In this example we ask at which biaxial strain in the (110) plane the density of SrTa2PbO6 (P4/mmm) reaches 9.434 g/cm³, within 0.009 g/cm³. We answer the question with calculations using PBEsol in the unnamed code. In the present case, a calculation can be run at -0.75, 0, +0.75 and +1.5 % only.

To begin with, we try 0 %, and the result is 9.557 g/cm³. The value so far is too high. We know that stretching a crystal usually lowers its density, so the next setting to try is +1.5 %. It gives 9.437 g/cm³. Since this value is close enough to the target of 9.434 g/cm³, the search is complete. It took two runs.